# Selection from crystals that contain tantalum on the basis of mean nearest-neighbour distance

Among 9 crystals that contain tantalum, the one with a mean nearest-neighbour distance of 2.1845 Å, within 0.0200 Å, was sought. The mean nearest-neighbour distance was calculated for one candidate at a time at the SevenNet-0 level with SevenNet 0.13.0.

For each candidate, the mean atomic mass is already known and is given in the table below.

```
candidate          mean atomic mass (u)
YScTaNbO8 (C2)                    44.64
TaGe (rock salt)                 126.79
LaTaPb2O6 (C2/m)                  83.03
Ta2AsP (Imm2)                    116.95
K3TaNb2O9 (Cm)                    41.87
ScTaPb2O6 (Fm-3m)                 73.63
TaNbN2 (P3m1)                     75.47
Ba2TaBiO6 (Pmm2)                  76.06
TiTaNbC3 (I4mm)                   59.63
```

The choice of the next candidate was based on earlier results for crystals that contain tantalum, according to which a higher mean atomic mass is mostly accompanied by a larger mean nearest-neighbour distance.

The search was started with Ta2AsP, giving 2.5556 Å. As the value was too high, ScTaPb2O6 was taken next because of its lower mean atomic mass of 73.63 u. A value of 2.1907 Å was obtained. With this value, the crystal sought was found, and no further candidates were examined.